The question addressed here is what isotropic strain gives Pd (fcc) a volume per atom of 14.26 Å³, allowing a deviation of 0.07 Å³. It is answered by calculations with r2SCAN in the unnamed code. Calculations are available only at -3, -2.5, -2, -1.5, -1, -0.5 and 0 %.

The first run, at -3 %, gives 13.64 Å³. The result up to this point is too low. Given that a stretched lattice has more volume per atom, the setting -2.5 % is taken next, and it gives 13.86 Å³. According to a straight line through the last two values, the target should be met at roughly -1.59 %. The run at -1.5 %, the nearest setting available, gives 14.29 Å³. This agrees with the target of 14.26 Å³ within the tolerance, and the search ends after three runs.